Among 14 crystals that contain aluminium, which one has a mean nearest-neighbour distance of 2.50 Å, to within 0.03 Å? Candidates are calculated one after the other with PBE+D3(BJ) in VASP.

For all candidates, the mean atomic mass is available in advance. The values are as follows.

```
candidate,mean atomic mass (u)
GaAlAs2 (R3m),61.6
Al2PN (Amm2),24.7
Al4As3P (Cm),45.5
Al5AgS8 (F-43m),35.7
Al2Te3 (P-3m1),87.4
AlB7As8 (Imm2),43.9
Al3B3Sb2N4 (Amm2),34.4
AlB5P6 (Amm2),22.2
AlB6As7 (Fmm2),44.0
Al2SbAsO8 (P222),31.6
Al4AsPN2 (Imm2),30.2
YAl2BN4 (Amm2),26.2
Al4Se3S (R3m),47.1
AlGa3O6 (R3),33.2
```

The selection of candidates is guided by earlier results for crystals that contain aluminium, in which a higher mean atomic mass mostly goes with a larger mean nearest-neighbour distance.

The first candidate is AlGa3O6, whose mean nearest-neighbour distance comes out as 1.92 Å.

The value lies below the target. The search therefore moves to GaAlAs2, whose mean atomic mass of 61.6 u is higher, and obtains 2.46 Å.

As the result is too low, a candidate with a higher mean atomic mass is taken next. For Al2Te3 (87.4 u), the calculation gives 2.74 Å.

No candidate remains to be evaluated within the expected interval. The results obtained and the selection rule place the mean atomic mass of the wanted crystal between 61.6 u and 87.4 u, and no untried candidate lies there. The nearest value found was 2.46 Å, for GaAlAs2.